Screening crystals of space group P2/m for a given maximum zone-centre phonon frequency without LO shift

Target: a maximum zone-centre phonon frequency without LO shift of 157 cm⁻¹, within 20 cm⁻¹. Candidates: 12 crystals of space group P2/m. Method: MACE-MPA-0 in MACE 0.3.16, one candidate per run. The table lists the mean nearest-neighbour distance of every candidate, taken from earlier calculations.

```
candidate   mean nearest-neighbour distance (Å)
NaCrWS4                                    2.47
PdPtS2                                     2.34
Y6ScBN8                                    2.27
Y6ScInN8                                   2.40
Zr2HfSnTe8                                 2.92
Y6ScGaN8                                   2.36
CaAl2C2                                    2.09
WMo7                                       2.73
Y4PClO4                                    2.37
ZrHf3O8                                    2.10
Y6ScAlN8                                   2.36
Al5Cu                                      2.73
```

Earlier results for crystals of space group P2/m show that those with a larger mean nearest-neighbour distance mostly have a lower maximum zone-centre phonon frequency without LO shift. This guides the choice of candidates. For Y6ScInN8, the first candidate, the maximum zone-centre phonon frequency without LO shift is 559 cm⁻¹. This is too high, so the next candidate has a larger mean nearest-neighbour distance: Zr2HfSnTe8, with 2.92 Å. It gives 169 cm⁻¹. The crystal meets the criterion, so no further candidate is needed. Total: two runs.